## Screening crystals of space group C2/m for a target band gap

The question here is which of 13 crystals of space group C2/m has a band gap of 1.939 eV, within 0.200 eV. The band gap is calculated for one candidate at a time with LAK in VASP.

Each candidate's mean nearest-neighbour distance has been calculated before, and the table below summarizes these results.

```
candidate,mean nearest-neighbour distance (Å)
Si3SnO8,1.807
Al3Cu,2.695
YAl5N6,1.996
FeNi2Pt,2.566
MnNi2Pt,2.623
CdPb5Te6,3.241
TiSi3O8,1.788
Nb6C5,2.174
Si3GeO8,1.775
Li5TaSe5,2.593
Pb2SO5,1.795
MoPb2O5,1.983
YSc2N3,2.304
```

The choice is guided by earlier results for crystals of space group C2/m, where the band gap is mostly smaller when the mean nearest-neighbour distance is larger.

1. The first candidate is Al3Cu, whose band gap comes out as 0.000 eV.
2. With the last result too low, Nb6C5 is chosen next for its smaller mean nearest-neighbour distance of 2.174 Å. Its calculation gives 0.000 eV.
3. The result falls short of the target, so the search moves to Si3GeO8, whose mean nearest-neighbour distance of 1.775 Å is smaller. It gives 5.106 eV.
4. A linear estimate based on the last two results points to a mean nearest-neighbour distance of about 2.022 Å, so YAl5N6, whose mean nearest-neighbour distance of 1.996 Å is nearest among those left, is calculated next. It gives 2.475 eV.

The search ends here without a match. Taken together, the results so far and the rule that guided the search place the wanted crystal at a mean nearest-neighbour distance between 1.996 Å and 2.174 Å, yet none of the untried candidates falls in that range. The closest result came from YAl5N6, at 2.475 eV.